**Target mean nearest-neighbour distance among crystals of two elements**

Which of 11 crystals of two elements has a mean nearest-neighbour distance of 3.011 Å, within 0.020 Å? The mean nearest-neighbour distance is calculated with PBE+D3(BJ) in GPAW 26.7.0, one candidate at a time.

The table gives the known mean atomic mass for every candidate.

```
candidate     structure  mean atomic mass (u)
FeSe2              Pa-3                  71.3
Li2Se      antifluorite                  31.0
ZnS         zinc blende                  48.7
CuI2             P4/mmm                 105.8
ZnSe          rock salt                  72.2
LaSe          rock salt                 108.9
GaSb           wurtzite                  95.7
AlP            wurtzite                  29.0
NbO2           P6_3/mmc                  41.6
GeS2               Ibam                  45.6
FeSe2         CdI2 type                  71.3
```

For crystals of two elements, earlier results link a higher mean atomic mass mostly to a larger mean nearest-neighbour distance. The next candidate is picked accordingly.

For GaSb, tried first, the mean nearest-neighbour distance comes out at 2.649 Å. Below the target, so a higher mean atomic mass is needed: LaSe, at 108.9 u, gives 3.018 Å. This is the crystal sought. The search took two runs.